This memo records a search for the pressure at which MgO (wurtzite) has a volume per atom of 10.92 Å³, within 0.05 Å³, using PBEsol in VASP. Runs are available only at the following settings: 0, 1.5, 3, 4.5 and 6 GPa.

At 0 GPa, the first result is 11.83 Å³. The current value is too high. Since pressure lowers the volume per atom, the next run uses 1.5 GPa. It gives 10.94 Å³. The target of 10.92 Å³ is met within tolerance, and the search stops here.